Using PBEsol in VASP, we calculate the degree of spin polarisation near the Fermi level of 8 crystals of space group Imm2 that contain oxygen one by one until a value of 56 %, within 3 %, is found. The candidates and their known mean atomic mass are as follows.

| candidate | mean atomic mass (u) |
|---|---|
| LaTiAl2O6 | 34 |
| LiLaRu2O6 | 44 |
| NbVO4 | 35 |
| KLaRu2O6 | 48 |
| NaLaRu2O6 | 46 |
| Zn4CuO5 | 41 |
| KYCrO3 | 38 |
| ZrRuSnPbO6 | 61 |

The choice of candidates follows a trend from earlier results for crystals of space group Imm2 that contain oxygen: a higher mean atomic mass mostly comes with a lower degree of spin polarisation near the Fermi level.

The calculation begins with LaTiAl2O6 and yields 100 %. Being above the target, the result calls for a higher mean atomic mass. The next candidate, LiLaRu2O6 at 44 u, gives 5 %. Linear estimation from the last two results points to a mean atomic mass of about 39 u. We take KYCrO3, whose mean atomic mass of 38 u is the closest available, and obtain 74 %. The linear estimate from the last two results places the target near a mean atomic mass of 40 u. The closest remaining candidate is Zn4CuO5, at 41 u, which yields 70 %. The results indicate that the wanted crystal should have a mean atomic mass between 41 u and 44 u, in line with the rule used to select candidates. None of the candidates not yet computed lies in this range. The closest value obtained was 70 %, for Zn4CuO5, with 56 % as the target. The search comprised four runs in total.